## SiGe2Pb (R3m): reaching a target Fermi velocity by varying the strain along [0001] under uniaxial stress

The task is to find the strain along [0001] under uniaxial stress at which SiGe2Pb (R3m) has a Fermi velocity of 6.53 ×10⁵ m/s. A deviation of 0.03 ×10⁵ m/s is allowed. Each run uses PBE in GPAW. The calculations can be done only at 0, +0.8, +1.6 and +2.4 %.

The first run is at +0.8 %. It gives 6.19 ×10⁵ m/s. The value falls short of the target. A second run is needed to see the trend. At 0 % we get 6.01 ×10⁵ m/s.

By a straight line through the last two points, the target lies at about +2.31 %. We run at +2.4 %, the nearest setting. This gives 6.53 ×10⁵ m/s. This value is close enough to the target. No further runs are needed.

Here are all of these runs in one table. The first row is the earliest run.

| strain (%) | mean Fermi velocity (×10⁵ m/s) |
|---|---|
| 0.8 | 6.19 |
| 0 | 6.01 |
| 2.4 | 6.53 |